This search determines the biaxial strain in the (001) plane that gives Cs2PbCl6 (Fm-3m) a band gap of 2.459 eV within 0.009 eV. Each run is an HSE06 calculation in VASP. Geometries come from a prior relaxation with PBEsol. No runs can be made at settings other than -2.4, -1.2, 0, +1.2 and +2.4 %.

A first run at −2.4 % yields 2.379 eV. Starting from an extreme setting gave a value that is too low. That leaves settings on one side only, and the next run, with −1.2 %, gives 2.464 eV. This meets the target within the tolerance. The search ends after two runs. Exactly 2.459 eV would correspond to about −1.27 %, by interpolation between runs.